Dependence of the mean nearest-neighbour distance of ZrMoN2 (P-6m2) on thickness of a film with (11-20) faces

The aim is to find the thickness of a film with (11-20) faces at which the mean nearest-neighbour distance of ZrMoN2 (P-6m2) reaches 2.0394 Å, within 0.0040 Å. This is determined by calculations with PET-OMat-S in UPET. The setting can take only the values 4.5, 6, 7.5 and 9 Å, and no others are available for calculation.

The initial run is made at 6 Å and gives 2.0894 Å. The result exceeds the target, but one run does not indicate the direction of change. A second run at 4.5 Å gives 2.0411 Å. As this is within the tolerance of the target value, no further runs were made. The search required two runs.